# Finding a crystal with a chosen maximum gap near the Fermi level among tin-doped crystals

The aim is to find which of 15 tin-doped crystals has a maximum gap near the Fermi level of 0.42 eV to within 0.10 eV. Candidates are taken one at a time and calculated with PBEsol in the unnamed code. From earlier calculations, the distance to the site's neighbours of each candidate is already known. The values are listed below.

| candidate | crystal structure | defect | mean distance to neighbours (Å) |
|---|---|---|---|
| Pb3O4 | Pbam | Sn-doped, cell of 28 atoms | 2.1155 |
| ZnIn2Se4 | I-4 | Sn-doped, −1% biaxial strain in the (001) plane, cell of 35 atoms | 2.6913 |
| YAlO3 | Pnma | Sn-doped, cell of 40 atoms | 2.1492 |
| AlGa2In3P6 | C2 | Sn-doped, cell of 36 atoms | 2.5493 |
| BP | wurtzite | Sn-doped, cell of 72 atoms | 2.3377 |
| CaV2O6 | C2/m | Sn-doped, cell of 27 atoms | 2.0092 |
| Cu2O | Pn-3m | Sn-doped, cell of 24 atoms | 2.2674 |
| ZnS | zinc blende | Sn-doped, cell of 32 atoms | 2.7014 |
| Na3VO4 | I-42m | Sn-doped, +2.4% biaxial strain in the (001) plane, cell of 32 atoms | 1.9632 |
| LaGaO3 | R-3c | Sn-doped, cell of 40 atoms | 2.1037 |
| CdTe | wurtzite | Sn-doped, cell of 36 atoms | 3.0325 |
| AlGaInP3 | C222_1 | Sn-doped, cell of 24 atoms | 2.5627 |
| ZnSiP2 | I-42d | Sn-doped, cell of 32 atoms | 2.4729 |
| Zn2PN3 | Cmc2_1 | Sn-doped, cell of 36 atoms | 2.0139 |
| MgTe | wurtzite | Sn-doped, cell of 48 atoms | 3.0471 |

In tin-doped crystals, as earlier results show, the maximum gap near the Fermi level mostly decreases as the distance to the site's neighbours becomes larger. This served as our guide in the search.

First we calculate Sn-doped ZnSiP2 and obtain 1.16 eV.

The result is above the target. We therefore pick Sn-doped ZnS, whose distance to the site's neighbours is larger at 2.7014 Å, and obtain 1.07 eV.

Since the value is too high, the next choice is Sn-doped CdTe, with a larger distance to the site's neighbours of 3.0325 Å. Its result is 0.36 eV.

This is the crystal we were looking for, so the search ends here.